Among 17 crystals that contain vanadium, the aim is to find one with a net spin moment per atom of 0.486 μB, within 0.020 μB, by calculating the net spin moment per atom with SCAN in VASP for one candidate after another. All structures had first been relaxed with PBEsol.

Listed below is the density of states near the Fermi level of each candidate, taken from earlier calculations.

```json
[
  {"candidate": "VPb2SbO6", "structure": "Amm2", "DOS within 0.2 eV of the Fermi level (states/eV per atom)": 0.24},
  {"candidate": "V2TeO2", "structure": "I4_1md", "DOS within 0.2 eV of the Fermi level (states/eV per atom)": 0.72},
  {"candidate": "VPb2SbO6", "structure": "Pmm2", "DOS within 0.2 eV of the Fermi level (states/eV per atom)": 0.15},
  {"candidate": "Ta2VRu3Si3", "structure": "Amm2", "DOS within 0.2 eV of the Fermi level (states/eV per atom)": 0.53},
  {"candidate": "Zr2VRu3Si3", "structure": "Amm2", "DOS within 0.2 eV of the Fermi level (states/eV per atom)": 0.46},
  {"candidate": "VAgTe2", "structure": "R-3m", "DOS within 0.2 eV of the Fermi level (states/eV per atom)": 0.69},
  {"candidate": "VCdO3", "structure": "P4mm", "DOS within 0.2 eV of the Fermi level (states/eV per atom)": 0.21},
  {"candidate": "CsVO2", "structure": "P4/mmm", "DOS within 0.2 eV of the Fermi level (states/eV per atom)": 0.76},
  {"candidate": "VPtTe4", "structure": "P-3m1", "DOS within 0.2 eV of the Fermi level (states/eV per atom)": 0.56},
  {"candidate": "VAlHN2", "structure": "P-6m2", "DOS within 0.2 eV of the Fermi level (states/eV per atom)": 0.14},
  {"candidate": "Hf2VCN2", "structure": "I4mm", "DOS within 0.2 eV of the Fermi level (states/eV per atom)": 0.52},
  {"candidate": "NbVO4", "structure": "I-4m2", "DOS within 0.2 eV of the Fermi level (states/eV per atom)": 0.18},
  {"candidate": "TiVO4", "structure": "I-4m2", "DOS within 0.2 eV of the Fermi level (states/eV per atom)": 0.50},
  {"candidate": "RbVO2", "structure": "P4/mmm", "DOS within 0.2 eV of the Fermi level (states/eV per atom)": 0.74},
  {"candidate": "GdV2PbO5", "structure": "P4/mmm", "DOS within 0.2 eV of the Fermi level (states/eV per atom)": 0.50},
  {"candidate": "VCo2Ir2Ge", "structure": "P-6m2", "DOS within 0.2 eV of the Fermi level (states/eV per atom)": 0.75},
  {"candidate": "KVO2", "structure": "P4/mmm", "DOS within 0.2 eV of the Fermi level (states/eV per atom)": 0.58}
]
```

For crystals that contain vanadium, earlier results indicate that the net spin moment per atom is mostly larger where the density of states near the Fermi level is higher. The search uses this as a guide.

1. First comes CsVO2, with a net spin moment per atom of 0.713 μB.
2. That is too high, so a crystal with a lower density of states near the Fermi level comes next: KVO2, whose density of states near the Fermi level is 0.58 states/eV per atom. It gives 0.500 μB.

The crystal thus meets the target within the tolerance, and the search ended.